We want to find the pressure at which NbSnS2 (P6_3/mmc) has a lattice parameter a of 3.272 Å, give or take 0.004 Å. To find it, we run PBEsol in VASP. Runs exist for 0, 1.5, 3, 4.5 and 6 GPa. Those are the only settings we can pick from.

The first run, at 0 GPa, gives 3.294 Å. The current value is too high. It is known that pressure usually shortens the lattice parameters. Following that, the next setting is 3 GPa, with a result of 3.256 Å. A linear estimate from the last two points puts the target near 1.7 GPa. So we go to 1.5 GPa, the closest available setting, and get 3.274 Å. This is close enough to the target of 3.272 Å, and we can stop.